The question here is which share of S replaced by O gives SnS2 (Fd-3m) a bulk modulus of 86.12 GPa, within 3.00 GPa. We calculate the bulk modulus with r2SCAN, using VASP 6.6.1. We can only run the calculations at 0, 12.5, 50, 75 and 100 %.

We start at 100 % and obtain 96.32 GPa. I start at one end of the range, and the result is too high. This leaves settings on one side only. With 50 %, the value becomes 68.45 GPa.

We fit a straight line to the last two runs and find the target at roughly 82 %. Running at 75 %, the nearest available setting, gives 84.86 GPa. This lies within the tolerance of the target, so the search ends after three runs.

The following table summarises each run of this search in the order it takes place.

```
share replaced (%),bulk modulus (GPa)
100,96.32
50,68.45
75,84.86
```